Targeting a prescribed Fermi velocity of BaMnAu2 (P4/mmm) via the biaxial strain in the (110) plane

Objective: the biaxial strain in the (110) plane at which BaMnAu2 (P4/mmm) has a Fermi velocity of 4.96 ×10⁵ m/s, to within 0.01 ×10⁵ m/s. Method: PBE as implemented in SIESTA. Geometries were taken from a preceding PBEsol relaxation. Calculations are available only at the following settings: -1, -0.5, 0, +0.5 and +1 %.

Starting at 0 %, the calculation returns 4.99 ×10⁵ m/s.

The result is above the target. A single run does not indicate the direction, so +1 % is tested next, giving 4.93 ×10⁵ m/s.

A straight line through the last two runs reaches the target at about +0.50 %. The nearest available setting, +0.5 %, gives 4.96 ×10⁵ m/s.

As this is within tolerance of the target value, no further runs are needed.

The complete run sequence, in order of execution, is given below.

```
strain (%),mean Fermi velocity (×10⁵ m/s)
0,4.99
1,4.93
0.5,4.96
```